At which share of N replaced by P does the density of GaN (wurtzite) come to 4.04 g/cm³, within 0.10 g/cm³? The search answers this with PBE calculations in the unnamed plane-wave code. Calculations are available only at 0, 25, 50, 75 and 100 %.

A first calculation at 50 % yields 4.75 g/cm³. This value is too high. One run does not show which way to go. A second run is therefore made at 75 %. It gives 4.32 g/cm³. The last two runs define a straight line. It meets the target at about 91 %. The next run is at 100 %, the nearest available setting, and gives 4.01 g/cm³. The tolerance is met. The search took three runs in total.

The runs described above are listed below in the order in which they were made.

| share replaced (%) | density (g/cm³) |
|---|---|
| 50 | 4.75 |
| 75 | 4.32 |
| 100 | 4.01 |